Which of 11 crystals that contain iron has a maximum atomic spin moment of 3.687 μB, within 0.040 μB? Candidates are calculated one at a time with SCAN in VASP. The crystal structures had been relaxed with r2SCAN before these calculations. Values of the density of states near the Fermi level from earlier calculations are available for the candidates and are summarised below.

| candidate | structure | DOS within 0.2 eV of the Fermi level (states/eV per atom) |
|---|---|---|
| FeRuBi2O6 | C2/m | 0.30 |
| NbFePb2O6 | P4/mmm | 0.12 |
| Sc2FeRuO6 | C2/m | 0.25 |
| ZnFeCo2 | Heusler | 0.93 |
| LaAl2FeO6 | P4/mmm | 0.10 |
| MnFeBi | P-62m | 0.67 |
| InFeCo2 | Heusler | 0.76 |
| MnFeAs | P-62m | 0.30 |
| MnFeSb | P-62m | 0.68 |
| Fe3Co2Ni | P4/mmm | 0.85 |
| Al2FeRuO6 | C2/m | 0.35 |

Earlier results for crystals that contain iron show that those with a higher density of states near the Fermi level mostly have a smaller maximum atomic spin moment. This was used to guide the choice. For the first candidate, MnFeBi, the result is 3.912 μB. Because the result is too high, InFeCo2 is calculated next, as its density of states near the Fermi level of 0.76 states/eV per atom is higher. It gives 3.000 μB. A straight line through the last two results puts the target at a density of states near the Fermi level of about 0.69 states/eV per atom. Of the candidates left, MnFeSb comes nearest, with 0.68 states/eV per atom, and it gives 3.680 μB. The search ends here, as this crystal fits the target. In total, three runs were made.